We look among 11 crystals of space group P-1 for one with a volume per atom of 11.46 Å³, within 0.60 Å³. Each candidate is calculated separately with PBEsol in VASP. Below is the mean atomic mass of each candidate, known before the search starts.

| candidate | mean atomic mass (u) |
|---|---|
| Ag | 107.9 |
| Zn15Ni4 | 64.0 |
| K8MgZn7F24 | 31.3 |
| Cu | 63.5 |
| MgH2 | 8.8 |
| B | 10.8 |
| Al | 27.0 |
| Na | 23.0 |
| BiS2 | 91.0 |
| In2Se3 | 93.3 |
| Sn | 118.7 |

Previous results for crystals of space group P-1 indicate that the volume per atom is mostly larger when the mean atomic mass is higher. That helps us choose among the candidates.

We start with Zn15Ni4 and obtain 13.11 Å³.

The value exceeds the target, so Cu, with a lower mean atomic mass of 63.5 u, comes next and gives 11.36 Å³.

This is the crystal that meets the target of 11.46 Å³, so the search is complete.